The search concerns Ba2TiSnO6 (Amm2): which biaxial strain in the (001) plane gives a minimum direct gap of 2.565 eV, within 0.020 eV? It is carried out with PBE in GPAW. A separate PBEsol relaxation preceded these calculations. Calculations are possible at -1, -0.5, 0, +0.5 and +1 % and at no other setting.

First, 0 % is tried, giving 2.719 eV. Too high. Since one run does not show which way to go, -1 % is tried next and gives 2.880 eV. A straight line through the two latest results meets the target at about +0.96 %. The setting +1 % is taken as nearest and gives 2.562 eV. With this, the target of 2.565 eV is matched within the tolerance. The search ends here.